### Screening cadmium-doped crystals for a target change in volume per atom

This search aims to find which of 10 cadmium-doped crystals reaches a change in volume per atom of -0.6 %, to within 0.1 %. The calculations use r2SCAN in VASP, one crystal after another.

Earlier calculations already provide the distance to the site's neighbours of each candidate, listed in the table below.

\begin{tabular}{lrrr}
\hline
candidate & crystal structure & defect & mean distance to neighbours (Å) \\
\hline
Zn3SeS2 & P3m1 & Cd-doped, cell of 36 atoms & 2.563 \\
GaInN2 & R3m & Cd-doped, cell of 28 atoms & 2.199 \\
AlGa5Sb2As4 & Cm & Cd-doped, cell of 24 atoms & 2.640 \\
Sc2AlInN4 & I-4m2 & Cd-doped, cell of 32 atoms & 2.379 \\
MgZn2Se3 & P3m1 & Cd-doped, cell of 24 atoms & 2.631 \\
GaInO3 & P6\_3/mmc & Cd-doped, cell of 30 atoms & 2.143 \\
Mg5In & P-62m & Cd-doped, cell of 36 atoms & 3.136 \\
ZrAu2 & I4/mmm & Cd-doped, cell of 27 atoms & 2.951 \\
InPt7 & Fm-3m & Cd-doped, cell of 64 atoms & 2.820 \\
Al4C3 & R-3m & Cd-doped, cell of 28 atoms & 2.313 \\
\hline
\end{tabular}

Earlier results for cadmium-doped crystals offer a useful guide: among them, a larger distance to the site's neighbours mostly goes with a smaller change in volume per atom. That pattern shapes the choice of which candidate to try.

For Cd-doped GaInN2, the first crystal tried, the result is 0.1 %. The value lies above the target. A larger distance to the site's neighbours is needed, and Cd-doped Sc2AlInN4, with 2.379 Å, gives 0.9 %. Cd-doped Sc2AlInN4 breaks the rule of thumb by moving away from the target, so more than the distance to the site's neighbours must be at work. The search continues nonetheless. Since the value is above the target, the search moves to a crystal with a larger distance to the site's neighbours, namely Cd-doped InPt7 (2.820 Å), which gives -0.1 %. A straight line through the last two results puts the target at a distance to the site's neighbours of about 3.040 Å. Of the crystals left, Cd-doped ZrAu2 comes closest with 2.951 Å, and it gives 0.7 %. The result for Cd-doped ZrAu2 does not follow the rule of thumb and ends up further from the target. Clearly the distance to the site's neighbours is not everything, and the search proceeds. Since the value is above the target, the search moves to a crystal with a larger distance to the site's neighbours, namely Cd-doped Mg5In (3.136 Å), which gives -0.6 %. This result is close enough to the target of -0.6 %, which makes this crystal the one sought.